Calculations with PBEsol in GPAW 26.7.0, carried out for one candidate at a time, are used to find which of 13 crystals of three elements has a reflectance at 589 nm of 21 % within 2 %.

From earlier calculations, the candidates have the following values of band gap.

```
candidate  structure  band gap (eV)
Sn2PN3          P2_1            0.0
NbCo2Ag      Heusler            0.0
MnNi6Sn       P4/mmm            0.0
Li2AlRh        F-43m            0.0
Ca4H7F         P-43m            0.9
ZnSnP2         I-42d            0.8
MgSiP2         I-42d            1.1
Ba3SnO4         Amm2            1.5
NaHS          Pmc2_1            3.0
MgSiO3           R-3            6.0
CuInS2         P-4m2            0.0
FeRuSi4         Pmma            0.0
Ca3SnO         Pm-3m            0.0
```

Among crystals of three elements, a larger band gap has in earlier results mostly gone together with a lower reflectance at 589 nm, and the selection follows this relation.

1. For the first candidate, NbCo2Ag, the calculation gives 53 %.
2. This is too high, so a crystal with a larger band gap is taken next: NaHS, whose band gap is 3.0 eV. It gives 8 %.
3. A linear estimate from the last two results puts the target near a band gap of 2.1 eV. The nearest remaining candidate is Ba3SnO4, at 1.5 eV, which yields 21 %.

With its result inside the tolerance, this crystal is the one sought, and no further candidates are examined.